The question is which of 14 crystals that contain gallium has a band gap of 1.843 eV, within 0.100 eV. I calculated candidates one at a time using r2SCAN+rVV10 in VASP 6.6.1. For each candidate the mean atomic mass is already known and given here.

```
candidate     structure  mean atomic mass (u)
GaB2Sb2P           Amm2                    61
AlGaSbAs           Pmm2                    73
GaAlSb2             R3m                    85
GaAlP2            P-4m2                    40
Ga3AsP2            P3m1                    58
GaInSb2          P4/mmm                   107
AlGaSbAs            R3m                    73
GaB2PN2            Amm2                    25
AlGaO3             Pnma                    29
Ga2CS               R3m                    46
Al2GaInSb2P2         Cm                    68
ScAl4GaN6          P3m1                    26
Ga3In3Sb2N4          Cm                    71
Ga4SbN3            P3m1                    55
```

The choice follows a trend seen earlier among crystals that contain gallium, where a higher mean atomic mass mostly goes with a smaller band gap. I began with GaInSb2 and got 0.000 eV. Since the result is below the target, I picked Ga3In3Sb2N4, with a lower mean atomic mass of 71 u. Its result is 0.000 eV. Too low. I moved to AlGaO3, whose mean atomic mass is lower at 29 u, and got 3.623 eV. Linear estimate: mean atomic mass of about 50 u. Nearest candidate left: Ga2CS (46 u), result 1.105 eV. Drawing a straight line through the last two results points to a mean atomic mass near 41 u. I ran GaAlP2, with 40 u, and got 1.836 eV. This crystal fits the target within the tolerance, and I stopped the search after five runs.